Finding the biaxial strain in the (001) plane that gives In4SbAs2P (Cm) a chosen volume per atom

At which biaxial strain in the (001) plane does the volume per atom of In4SbAs2P (Cm) reach 29.0 Å³, within 0.1 Å³? We answer this with revPBE+D3(BJ) calculations in CP2K 2026.2. The setting must come from the list -2.25, -1.5, -0.75 and 0 %, as these are the only values at which a run is possible.

We start the search at -2.25 %, which gives 28.3 Å³. The value so far is too low. Since stretching a crystal usually gives it more volume, the next run moves to -1.5 %, which gives 28.5 Å³. A straight line through the last two runs reaches the target at about +0.38 %. The nearest available setting is 0 %, and it gives 29.0 Å³. The value falls within the tolerance, which concludes the search.